**Adjusting the biaxial strain in the (001) plane to set the band gap of SiS2 (I-42d)**

For SiS2 (I-42d), the question is which biaxial strain in the (001) plane brings the band gap to 2.80 eV, within 0.01 eV. Runs with PBEsol in Quantum ESPRESSO 7.5 settle it. Only a discrete set of settings can be examined here, namely -4.5, -3, -1.5 and 0 %.

We begin at 0 % and obtain 2.90 eV. A value that is too high at the very edge of the range leaves only one side to search. Of the settings on that side, -3 % comes next. It gives 2.70 eV. Drawing a straight line through the last two results, we expect the target at about -1.5 %. The closest setting we can use is -1.5 %. It gives 2.80 eV. With this result inside the tolerance, the search is complete. It took three runs.